### Finding the biaxial strain in the (0001) plane at which AlRuBi2O6 (R-3) reaches a set volume per atom

The aim is the biaxial strain in the (0001) plane at which the volume per atom of AlRuBi2O6 (R-3) comes to 11.58 Å³, within 0.01 Å³. The runs use PBEsol in VASP. No setting other than 0, +0.5, +1 and +1.5 % can be run.

Run one, at 0 %: 11.48 Å³. The value so far is too low. Since stretching a crystal usually gives it more volume, the next run uses +0.5 %, which gives 11.54 Å³. A straight line through the last two runs reaches the target at about +0.83 %. The nearest available setting, +1 %, gives 11.61 Å³. The search ends without a match. The neighbouring settings +0.5 % and +1 % give results on either side of 11.58 Å³, both outside the tolerance. +1 % comes closest, with 11.61 Å³. Linear interpolation puts the target at about +0.79 %.